### Mean nearest-neighbour distance of FeCo (Cmmm) and the thickness of a film with (010) faces required for a given value

Calculations with PBEsol in GPAW 26.7.0 are carried out at several values of the thickness of a film with (010) faces until the mean nearest-neighbour distance of FeCo (Cmmm) lies within 0.0020 Å of 2.3647 Å. Results can be obtained at 4, 8, 12 and 15.9 Å and at no other setting.

The initial run is made at 8 Å and gives 2.3868 Å. The value exceeds the target. As one run does not reveal the direction, 12 Å is tried next, giving 2.4003 Å. The previous step led away from the target. Reversing direction, a run at 4 Å yields 2.3644 Å. The result meets the target within the tolerance, and the search stops here, after three runs.